Determination of the strain along [110] under uniaxial stress that sets the mean nearest-neighbour distance of VB (rock salt)

To find the strain along [110] under uniaxial stress giving VB (rock salt) a mean nearest-neighbour distance of 2.0944 Å (tolerance 0.0006 Å), a series of LDA calculations was run in Quantum ESPRESSO. Only the settings -2.25, -1.5, -0.75 and 0 % can be run.

At −0.75 %, the calculated value is 2.1013 Å. The last value is too high. Because stretching a crystal usually moves its atoms apart, the search moves to −1.5 %. The result there is 2.0975 Å.

A straight line through the last two runs reaches the target at about −2.11 %. The nearest available setting is −2.25 %, which gives 2.0942 Å. This meets the target of 2.0944 Å within the tolerance, and the search stops here.